This search asks which biaxial strain in the (0001) plane gives MoSn3S8 (R-3m) a mean nearest-neighbour distance of 2.5144 Å, with a tolerance of 0.0005 Å. The answer comes from a series of calculations with PBE in GPAW 26.7.0. Only -1.2, 0, +1.2 and +2.4 % are available as settings for the runs, and any answer must be chosen from among them.

At 0 %, the starting point of the search, the result is 2.5105 Å.

With a value that is too low, we can use what physics tells us to pick the next setting. In this case stretching a crystal usually moves its atoms apart, which points toward +2.4 %, and that setting gives 2.5179 Å.

The last two runs define a straight line that crosses the target at around +1.3 %. At +1.2 %, the closest setting to that, the result is 2.5143 Å.

That result is close enough to the target, 2.5144 Å, and the search ends after three runs.